### Finding the share of Zn replaced by Mg that gives Zn4TeS3 (Amm2) a target mean nearest-neighbour distance

I wanted to find the share of Zn replaced by Mg at which the mean nearest-neighbour distance of Zn4TeS3 (Amm2) reaches 2.402 Å, within 0.004 Å, using MACE-MPA-0 calculations in MACE. I can only run calculations at the following settings: 0, 25, 50, 75 and 100 %.

I began with a run at 100 %, which gave 2.522 Å.

I started at the end of the available range and got a value that was too high. That leaves only the settings on one side, and I continued with 75 %, which gave 2.466 Å.

The linear estimate from the two latest runs is 46 %. Taking the nearest setting, 50 %, I obtained 2.451 Å.

I continued in the same direction to 25 %, since the previous step had not gone far enough. It gave 2.411 Å.

The last step went the right way but not far enough, so I ran 0 % next. It gave 2.402 Å.

The result lies within the tolerance of the target, so no further runs are needed.

Below I list the complete set of runs described so far, ordered as they were made.

| share replaced (%) | mean nearest-neighbour distance (Å) |
|---|---|
| 100 | 2.522 |
| 75 | 2.466 |
| 50 | 2.451 |
| 25 | 2.411 |
| 0 | 2.402 |